**Searching crystals of space group P4_2/mnm for a target maximum zone-centre phonon frequency without LO shift**

This record follows a search through 9 crystals of space group P4_2/mnm for a maximum zone-centre phonon frequency without LO shift of 762.17 cm⁻¹, within 20.00 cm⁻¹. Each candidate is calculated in turn with r2SCAN, using VASP 6.6.1. Earlier calculations provide the bulk modulus for all candidates. They are collected here.

```json
[
  {"candidate": "MgO", "bulk modulus (GPa)": 120.74},
  {"candidate": "CdO", "bulk modulus (GPa)": 90.76},
  {"candidate": "HfO2", "bulk modulus (GPa)": 235.63},
  {"candidate": "InP", "bulk modulus (GPa)": 62.87},
  {"candidate": "AlN", "bulk modulus (GPa)": 200.27},
  {"candidate": "AlAs", "bulk modulus (GPa)": 69.75},
  {"candidate": "Ge", "bulk modulus (GPa)": 59.29},
  {"candidate": "BeO", "bulk modulus (GPa)": 208.61},
  {"candidate": "GaP", "bulk modulus (GPa)": 81.75}
]
```

We rely on a trend seen in earlier results for crystals of space group P4_2/mnm. Those with a higher bulk modulus mostly have a higher maximum zone-centre phonon frequency without LO shift.

The search begins with BeO, and the result is 989.36 cm⁻¹. The value is too high, which points to a lower bulk modulus. The next choice, MgO at 120.74 GPa, yields 634.73 cm⁻¹. Since the value falls short of the target, AlN was taken next because of its higher bulk modulus of 200.27 GPa. The result is 834.97 cm⁻¹. The search ends here without a match. Judging by the results so far and the rule that guided the search, the crystal we are looking for should have a bulk modulus between 120.74 GPa and 200.27 GPa, but none of the candidates not yet computed falls in that range. The closest result came from AlN, at 834.97 cm⁻¹.